At which strain along [0001] under uniaxial stress does the uniaxial stress of KNbO3 (R3m) reach 1.7 GPa, within 0.4 GPa? This section answers the question with PET-MAD-S 1.6 calculations in UPET. The set of allowed settings is limited to -2, -1, +1 and +2 %.

At −2 %, the first run gives a value of −3.8 GPa. We know that more stretching needs more tensile stress. With the current value too low, this points to +1 % as the next setting, which gives 1.9 GPa. That is close enough to 1.7 GPa, and no further runs are needed. For exactly 1.7 GPa, interpolation between the runs gives a setting of about +0.89 %.